Using MS2 in VASP 6.6.1, we calculated the mean nearest-neighbour distance of one candidate at a time, looking among 10 crystals of two elements for a value of 2.991 Å within 0.030 Å. For every candidate, the mean atomic mass had been known beforehand. The table below gave it.

```
candidate           mean atomic mass (u)
GeTe (rock salt)                  100.11
CdTe (zinc blende)                120.00
HfN (rock salt)                    96.25
TiAl (P4/mmm)                      37.42
Ag3Au (P4/mmm)                    130.15
CaHg2 (P6/mmm)                    147.09
CuAg (P4/mmm)                      85.71
AgPt (P4/mmm)                     151.48
CsAu (CsCl type)                  164.94
BP (rock salt)                     20.89
```

Earlier data on crystals of two elements showed a higher mean atomic mass mostly paired with a larger mean nearest-neighbour distance. The next candidate was chosen with this in mind. A first run was made for Ag3Au, giving 2.862 Å. The value lay below the target, so the search moved to a higher mean atomic mass. For CaHg2, with 147.09 u, the calculation gave 3.007 Å. This crystal met the target within the tolerance, and the search ended after two runs.